# Finding the biaxial strain in the (001) plane that gives Zn2TeS (P-4m2) a desired volume per atom

For Zn2TeS (P-4m2), the biaxial strain in the (001) plane is sought at which its volume per atom comes to 24.188 Å³, within 0.040 Å³, by means of PBE calculations performed with VASP. Calculations are available only at -3, -2, -1 and 0 %, so the answer can be given only in terms of these settings.

The first setting tried is 0 %, which gives 24.620 Å³. It is established that stretching a crystal usually gives it more volume. As the value found up to this point is too high, the search continued at -1 %, where the calculation gave 24.402 Å³. A linear estimate based on the last two runs puts the target near -2.0 %. Since the closest setting available is -2 %, the run is made there, with a result of 24.162 Å³. This lies within the tolerance of the target, and the search therefore ends here.